Crystals that contain tin: locating a crystal with a chosen density

We search 13 crystals that contain tin for a density of 5.07 g/cm³. The tolerance is 0.10 g/cm³. Candidates are calculated one after the other with rev-vdW-DF2 in VASP. We already know the mean atomic mass of all candidates. The table shows it.

```
candidate	structure	mean atomic mass (u)
ZrSn3Se4S4	P-3m1	74.3
Zn3SnTe2Se2	Pm	91.0
ZnSnO2	Cmc2_1	54.0
Zr2WSnTe8	P3m1	125.5
HfSnSeS3	P3m1	78.7
ZrVSnS6	P3m1	50.4
SnO	Pnma	67.4
SnSb2Te4	R-3m	124.7
Sn2SbAsTe4S	C2/m	108.5
PtSn2Se2S4	P-3m1	79.9
Sn4Se3S	Pm	93.0
MgSnSeS	P-6m2	63.5
SnSeS	Pm	76.6
```

The choice follows a trend from earlier results for crystals that contain tin: where the mean atomic mass is higher, the density is mostly higher.

For Sn4Se3S, the first candidate, the density is 5.80 g/cm³. This is too high, so a crystal with a lower mean atomic mass is next: SnSeS, with 76.6 u. It gives 5.12 g/cm³. SnSeS meets the target of 5.07 g/cm³ with 5.12 g/cm³. This took two runs.